Screening crystals that contain sulfur for a target volume per atom

The aim is to identify, among 11 crystals that contain sulfur, a crystal whose volume per atom is 19.96 Å³ within 0.40 Å³. Candidates are calculated sequentially with PBEsol+D3(BJ), using GPAW.

The mean atomic mass of each candidate is already known and is listed below.

```json
[
  {"candidate": "Ga4TeSeS2 (P3m1)", "mean atomic mass (u)": 68.70},
  {"candidate": "MgHgS2 (P-4m2)", "mean atomic mass (u)": 72.25},
  {"candidate": "Cd4Se3S (P-43m)", "mean atomic mass (u)": 89.83},
  {"candidate": "Zn4SeS3 (P-43m)", "mean atomic mass (u)": 54.58},
  {"candidate": "SeS3 (Im-3m)", "mean atomic mass (u)": 43.79},
  {"candidate": "Hg2SeS (P-4m2)", "mean atomic mass (u)": 128.05},
  {"candidate": "Zn3BeS4 (P3m1)", "mean atomic mass (u)": 41.67},
  {"candidate": "ZnS (zinc blende)", "mean atomic mass (u)": 48.72},
  {"candidate": "Ga8Te2Se3S3 (P3m1)", "mean atomic mass (u)": 71.63},
  {"candidate": "CdPbS2 (R-3m)", "mean atomic mass (u)": 95.93},
  {"candidate": "CaZn2SeS2 (P3m1)", "mean atomic mass (u)": 52.32}
]
```

Earlier results show that for crystals that contain sulfur the volume per atom is mostly larger when the mean atomic mass is higher. The choice of candidates follows this trend.

The first calculation, for SeS3, gives 17.21 Å³.

As the result lies below the target, Ga4TeSeS2 is chosen next for its higher mean atomic mass of 68.70 u. It yields 22.92 Å³.

From the last two results, a linear estimate locates the target at a mean atomic mass of about 55.79 u. Zn4SeS3, at 54.58 u, is the closest candidate left and gives 19.41 Å³.

The search concludes with no crystal identified. By the guiding rule and the values obtained in three runs, the mean atomic mass of the wanted crystal should lie between 54.58 u and 68.70 u. Among the candidates not yet tried, none has a mean atomic mass in that range. Of the results, Zn4SeS3 came closest, at 19.41 Å³.